## Adjustment of biaxial strain in the (001) plane to a target band gap in ZrHfO4 (P2_1)

Calculations with PBEsol, carried out in Quantum ESPRESSO, are used to find the biaxial strain in the (001) plane at which ZrHfO4 (P2_1) has a band gap of 4.081 eV, to within 0.008 eV. At settings other than -1.2, 0, +1.2 and +2.4 %, no runs could be done.

A first run is made at 0 %. It gives 4.058 eV.

Being too low, the result calls for a change of setting whose direction is not yet known. The run at +2.4 % gives 3.833 eV.

The change moved the result away from the target, so the setting is taken to the other side, to -1.2 %. This gives 4.079 eV.

The result therefore agrees with the target of 4.081 eV within the tolerance, and no further run is needed.